Here the task is to find the biaxial strain in the (0001) plane that brings the density of Si3Ge5 (P3m1) to 4.27 g/cm³, with a tolerance of 0.01 g/cm³. The runs are done with LDA in GPAW. My calculations are limited to the following settings: 0, +0.5, +1 and +1.5 %.

I begin at +1 %, which gives 4.30 g/cm³.

Since the value is too high and stretching a crystal usually lowers its density, I shift to +1.5 %. The result there is 4.27 g/cm³. This is near enough to 4.27 g/cm³, and the search is finished.